For Ba3Ti2SnO9 (Cmm2), the question is which strain along [010] under uniaxial stress gives a density of 6.359 g/cm³, to within 0.007 g/cm³. It is answered with r2SCAN calculations in VASP. Only the following settings can be calculated: -1.2, 0, +1.2 and +2.4 %.

Starting at 0 % gives 6.375 g/cm³.

Because stretching a crystal usually lowers its density, a value that is too high points towards +2.4 %. That setting yields 6.304 g/cm³.

With the target bracketed by 0 % and +2.4 %, the next run is at +1.2 %, which gives 6.340 g/cm³.

The search ends without a match. The target of 6.359 g/cm³ falls between the results for neighbouring settings 0 % and +1.2 %, yet both miss the tolerance. 0 % comes closest, with 6.375 g/cm³, and linear interpolation puts the target near +0.5 %.